The biaxial strain in the (001) plane at which the strain normal to the plane of Mg3CdO4 (Pm-3m) reaches 0.8 %, within 0.2 %, is sought by calculations with r2SCAN in VASP. No settings other than -2, -1, +1 and +2 % were considered in the runs.

At +1 %, the first run yields −0.8 %. The result is too low, and a crystal that is stretched in a plane usually gets thinner across it. The next setting is therefore −2 %, for which 1.7 % is obtained. Linear estimation from the last two results gives about −0.9 %. At −1 %, the nearest setting available, 0.8 % is obtained. This result lies within the tolerance, so no further runs are made.

The complete sequence of runs is given in the table below.

```
strain (%)  normal strain (%)
1                        −0.8
−2                        1.7
−1                        0.8
```